# A target electron affinity among films with (001) faces that contain selenium

The workflow calculates the electron affinity of 13 films with (001) faces that contain selenium, one at a time. It stops when a result lies within 0.090 eV of 4.135 eV. The calculations use HSE06@PBE in GPAW 26.7.0. Before these calculations, the structures had been relaxed with r2SCAN. The following table lists the band gap of each candidate. These values come from earlier calculations.

```
candidate       crystal structure    film  band gap (eV)
PbSe(001)               rock salt  12.4 Å           1.43
Pb4TeSe2S(001)               C2/m  14.2 Å           1.64
MgSe(001)               rock salt   5.4 Å           3.33
HfSe2(001)                 P2_1/c  13.2 Å           1.81
Pb3TeSe2(001)                Immm  19.8 Å           0.64
LuAgSe2(001)           P2_12_12_1  20.1 Å           2.24
Pb2TeSe(001)                 C2/m   7.3 Å           0.67
CaSe(001)               rock salt   5.9 Å           3.66
Cs2Se(001)                   Pnma  10.7 Å           2.31
PtSnSe(001)                 P2_13   6.4 Å           1.07
RbBSe3(001)                P2_1/c   5.9 Å           2.57
KHgSe(001)                   C2/m   7.2 Å           1.50
RuSe2(001)                   Pa-3   9.0 Å           1.41
```

Earlier results for films with (001) faces that contain selenium show that those with a larger band gap mostly have a smaller electron affinity. This guides the choice of candidates.

The first candidate is PtSnSe(001). Its electron affinity comes out as 4.580 eV. The value exceeds the target. A crystal with a larger band gap is chosen next: PbSe(001), at 1.43 eV. It gives 3.332 eV. The last two results define a straight line in band gap. This line meets the target near 1.20 eV. RuSe2(001) is nearest to that, at 1.41 eV, and gives 4.097 eV. This crystal is the one that was looked for. The search ends here.